**Finding the pressure at which Ga2B2AsN3 (Pmm2) reaches a chosen lattice parameter c**

Calculations with rVV10 in VASP are used to find out which pressure brings the lattice parameter c of Ga2B2AsN3 (Pmm2) to 5.4343 Å, to within 0.0010 Å. Only a fixed set of settings is available for the runs, namely 0, 1, 2, 3 and 4 GPa.

The first run, at 0 GPa, gives 5.4384 Å. At this stage the value is too high. Since pressure usually shortens the lattice parameters, the search moved to 2 GPa, and the calculation there gave 5.4241 Å.

Drawing a straight line through the last two results puts the target at about 0.6 GPa. The closest available setting is 1 GPa, and there the value is 5.4310 Å. The target of 5.4343 Å lies between the results for 0 GPa and 1 GPa, which are neighbouring settings, but neither result is within the tolerance. The closest is 1 GPa, with 5.4310 Å. A straight line between the two results reaches the target at about 0.6 GPa.